## Finding a crystal with a given minimum direct gap among crystals that contain tin

Using GLLB-SC in GPAW, I calculate the minimum direct gap of 11 crystals that contain tin one at a time until one reaches 5.77 eV within 0.20 eV. The crystal structures used here had been relaxed beforehand with PBE+D3(BJ).

The mean atomic mass of all candidates is known beforehand. It is given in the following table.

```json
[
  {"candidate": "TiSnF8", "structure": "Cmmm", "mean atomic mass (u)": 32},
  {"candidate": "HfSn3SeS7", "structure": "P3m1", "mean atomic mass (u)": 70},
  {"candidate": "SnO2", "structure": "CdI2 type", "mean atomic mass (u)": 50},
  {"candidate": "ZrHfSnSe6", "structure": "P3m1", "mean atomic mass (u)": 96},
  {"candidate": "ZrSnS4", "structure": "P3m1", "mean atomic mass (u)": 56},
  {"candidate": "Sn3Se4S2", "structure": "R3", "mean atomic mass (u)": 82},
  {"candidate": "SnSeS", "structure": "Pmn2_1", "mean atomic mass (u)": 77},
  {"candidate": "SnPbAsP", "structure": "R3m", "mean atomic mass (u)": 108},
  {"candidate": "TiSn2SeS5", "structure": "P3m1", "mean atomic mass (u)": 58},
  {"candidate": "SnCl4", "structure": "P2/c", "mean atomic mass (u)": 52},
  {"candidate": "ZrSnS4", "structure": "P-3m1", "mean atomic mass (u)": 56}
]
```

For crystals that contain tin, earlier results link a higher mean atomic mass to a lower value of minimum direct gap in most cases. I pick candidates with this in mind. The search begins with ZrHfSnSe6. Its minimum direct gap is 1.45 eV. The result is below the target. Next is SnO2, with a lower mean atomic mass of 50 u, which gives 4.09 eV. That is too low, so I take a crystal with a lower mean atomic mass next: TiSnF8, whose mean atomic mass is 32 u. It gives 6.65 eV. No untried candidate has a mean atomic mass in the window from 32 u to 50 u, which is where the results and the search rule point. I therefore end the search after three runs. The nearest value came from TiSnF8: 6.65 eV.